Candidate selection for a required electronic permittivity among crystals that contain fluorine

We require a crystal, from 11 crystals that contain fluorine, whose electronic permittivity is 2.073 (tolerance 0.020). Each candidate is calculated in turn with Quantum ESPRESSO 7.5 at the PBE level. The band gap of each candidate is known from earlier calculations and is listed below.

| candidate | band gap (eV) |
|---|---|
| YF3 (ReO3 type) | 7.19 |
| Ca3CdF8 (Pm-3m) | 4.92 |
| Rb2BrF (P4/mbm) | 3.59 |
| RbNaTiF6 (F-43m) | 4.78 |
| LiF (rock salt) | 8.91 |
| RbF (rock salt) | 5.54 |
| SrCaF4 (P4/mmm) | 6.80 |
| KInF4 (I-4m2) | 3.99 |
| CaMg3F8 (Immm) | 6.65 |
| RbZnF3 (cubic perovskite) | 3.69 |
| LiAgF2 (I-42d) | 1.35 |

Among crystals that contain fluorine, a larger band gap has generally gone with a lower electronic permittivity in earlier results, and the search is steered accordingly.

The first candidate is CaMg3F8, with an electronic permittivity of 2.037. This is below the target, so a crystal with a smaller band gap was chosen next: RbF, whose band gap is 5.54 eV. It gives 2.060. This crystal meets the requirement, and no further candidates need checking.